Worked example: searching crystals that contain bromine for a target effective electron mass

We are looking for an effective electron mass of 0.31 mₑ, within 0.02 mₑ, among 12 crystals that contain bromine. The effective electron mass is calculated for one crystal at a time, with PBE+D3 in SIESTA.

Here is the minimum direct gap of each candidate, taken from earlier calculations.

| candidate | minimum direct gap (eV) |
|---|---|
| BaBrF (P4/nmm) | 5.21 |
| AuBr (P4_2/ncm) | 1.45 |
| BaCaBr2F2 (R3m) | 5.01 |
| K2SnPbBr6 (P4/mmm) | 0.88 |
| KBr (rock salt) | 4.48 |
| Bi2IBr (Cm) | 0.34 |
| Cs2SnPbBr5Cl (Amm2) | 0.92 |
| NaAgBrCl (R3m) | 2.56 |
| Mg4CBr4 (I4/mmm) | 1.03 |
| Cs2LiBiBr6 (Fm-3m) | 3.07 |
| LiAuIBr (P3m1) | 0.88 |
| NaBr (rock salt) | 4.30 |

To choose the next candidate, we use a trend from earlier results for crystals that contain bromine: where the minimum direct gap is larger, the effective electron mass is mostly larger too. The first candidate is Bi2IBr. Its effective electron mass comes out as 0.28 mₑ. Since the result is too low, K2SnPbBr6 comes next. Its minimum direct gap of 0.88 eV is larger. The calculation gives 0.15 mₑ. So K2SnPbBr6 did not behave as the rule of thumb predicts. The minimum direct gap does not tell the whole story, but we continue the search. Being below the target, the result points to a larger minimum direct gap. For NaAgBrCl (minimum direct gap 2.56 eV), the calculation gave 0.30 mₑ. So this crystal is the one we were looking for.